Among 9 crystals of two elements, a crystal is sought whose band gap is 2.3 eV, to within 0.1 eV. For this purpose the band gap is calculated candidate by candidate with PBEsol+U using Quantum ESPRESSO 7.5. The geometries had been obtained in advance by relaxation with PBEsol. The table below lists the known mean atomic mass of each candidate.

| candidate | mean atomic mass (u) |
|---|---|
| TiO2 (Fd-3m) | 27 |
| TiO2 (P6_222) | 27 |
| ZnS (R3m) | 49 |
| TiO2 (P3_221) | 27 |
| ZnS (wurtzite) | 49 |
| TiO2 (rutile) | 27 |
| TiO2 (P3_121) | 27 |
| ZnO (wurtzite) | 41 |
| ZnTe (zinc blende) | 96 |

The selection makes use of the observation, from earlier results for crystals of two elements, that a higher mean atomic mass is mostly accompanied by a smaller band gap. The search begins with TiO2 (P6_222), and its band gap is found to be 3.7 eV. This result is too high, so a crystal with a higher mean atomic mass is taken next: ZnS (wurtzite), with a mean atomic mass of 49 u. It gives 2.3 eV. With this, the crystal that was sought has been found.